# Refractive index of crystals that contain aluminium: locating a target value

Task: find, among 10 crystals that contain aluminium, a crystal whose refractive index is 2.608 (tolerance 0.050). Method: PBEsol, program: VASP, one candidate per run.

The following table lists the band gap of each candidate, known from earlier calculations.

| candidate | structure | band gap (eV) |
|---|---|---|
| ScAlO3 | R-3c | 3.96 |
| Lu2ScAlO6 | C2/m | 3.81 |
| Al2GaN3 | P-3m1 | 2.82 |
| AlGa4P5 | R3m | 1.45 |
| GaAl3N4 | P3m1 | 3.30 |
| AlGa3P4 | Amm2 | 1.44 |
| MgAl4PbO8 | F-43m | 1.96 |
| LiAlO2 | I4_1/amd | 5.98 |
| ScAlIn2N4 | P2/m | 0.93 |
| Sc2AlB3N6 | P31m | 2.27 |

For crystals that contain aluminium, earlier results indicate that the refractive index is mostly lower where the band gap is larger. The choice of candidates follows this trend.

The search begins with Lu2ScAlO6, which gives 2.130.

Too low, so a smaller band gap is chosen: Sc2AlB3N6, at 2.27 eV. Result: 2.594.

This crystal meets the target 2.608 within the tolerance, so it is the one sought. The search ends after two runs.